Finding the pressure that gives GaIn6SbAs6 (R3m) the wanted lattice parameter c

This search looks for the pressure that gives GaIn6SbAs6 (R3m) a lattice parameter c of 73.6472 Å, within 0.0300 Å. All runs use WC in SIESTA. Only a fixed set of settings is available for runs, namely 0, 0.5, 1 and 1.5 GPa.

The first result, at 0 GPa, is 74.2547 Å.

So far the result is too high. The physics helps here: pressure usually shortens the lattice parameters. Following that, we go to 1 GPa, which gives 73.8262 Å.

A straight line through the last two runs reaches the target at about 1.42 GPa. The nearest available setting is 1.5 GPa, which gives 73.6278 Å.

The target of 73.6472 Å is met within the tolerance, and the search ends here.